# Matching a wanted net spin moment per atom within films that contain tellurium

Which of 11 films that contain tellurium has a net spin moment per atom of 1.2 μB, within 0.1 μB? We calculate the net spin moment per atom one candidate at a time with PBEsol in the unnamed plane-wave code. For each candidate, the mean nearest-neighbour distance has already been calculated, and these values are collected in the following table.

| candidate | crystal structure | film | mean nearest-neighbour distance (Å) |
|---|---|---|---|
| Ba2TiMnTeSe5(10-10) | – | 12 Å, Te at the surface | 2.6379 |
| CrTe(11-20) | NiAs type | 6.1 Å | 2.6775 |
| Cr2Te3(11-20) | R-3 | 10.2 Å | 2.6317 |
| Mn3Te2Se4(001) | – | 9 Å, Te at the surface | 2.4554 |
| CrIn2TeO8(010) | Cmmm | 6.9 Å | 1.9569 |
| FeCoTe2(100) | Imm2 | 5.9 Å | 2.4322 |
| Cr3Te4(110) | C2/m | 11.2 Å | 2.6510 |
| FeSbTe(001) | P2_1/c | 17.6 Å | 2.4724 |
| Gd10Y5Au3Te12(001) | – | 9 Å, Gd at the surface | 2.9287 |
| Mn4P3Te(100) | – | 10 Å, Te at the surface | 2.3123 |
| MnCoTeC(100) | Pmn2_1 | 8.8 Å | 2.0123 |

Since earlier results for films that contain tellurium show a larger mean nearest-neighbour distance mostly accompanying a larger net spin moment per atom, the search among them relied on this tendency. The first calculation, for Mn4P3Te(100), yields 1.0 μB. To raise the result, we choose a crystal with a larger mean nearest-neighbour distance, FeCoTe2(100) at 2.4322 Å, which gives 0.4 μB. Against the rule of thumb, the step to FeCoTe2(100) moved the result away from the target. The mean nearest-neighbour distance is therefore not all that matters, and we carry on. To raise the result, we choose a crystal with a larger mean nearest-neighbour distance, CrTe(11-20) at 2.6775 Å, which gives 1.8 μB. A linear estimate from the last two results places the target near a mean nearest-neighbour distance of 2.5724 Å, so we take Cr2Te3(11-20), the closest remaining candidate at 2.6317 Å, which yields 1.2 μB. That places it within the tolerance, and the search concludes after four runs.